# Search over biaxial strain in the (0001) plane for a set density of GdInN2 (R-3m)

The question is which biaxial strain in the (0001) plane brings the density of GdInN2 (R-3m) to 8.645 g/cm³, within 0.020 g/cm³. Calculations with PBE in VASP 6.6.1 answer it. The available settings are 0, +1, +2 and +3 %. No others can be run.

At 0 %, the first result is 8.750 g/cm³.

So far the result is too high. Since stretching a crystal usually lowers its density, the next setting is +2 %. It gave 8.517 g/cm³.

A straight line through the last two results points to roughly +0.9 %. The next run uses +1 %, the nearest setting. It yields 8.632 g/cm³.

This is within the tolerance. The search ends.